### Biaxial strain in the (0001) plane as a control parameter for the strain normal to the plane of AlGaO3 (R3m)

The question is at which biaxial strain in the (0001) plane the strain normal to the plane of AlGaO3 (R3m) reaches -1.195 %, within 0.100 %. We answer it with TPSS calculations in VASP. For this question, only the settings -2, -1, +1 and +2 % are open to us in the runs.

At -1 %, the first calculation gives 0.594 %. Known from physics: a crystal that is stretched in a plane usually gets thinner across it. With the current value too high, the search moves to +2 % and obtains -1.214 %. The target is reached within the tolerance after two runs, and the search is complete.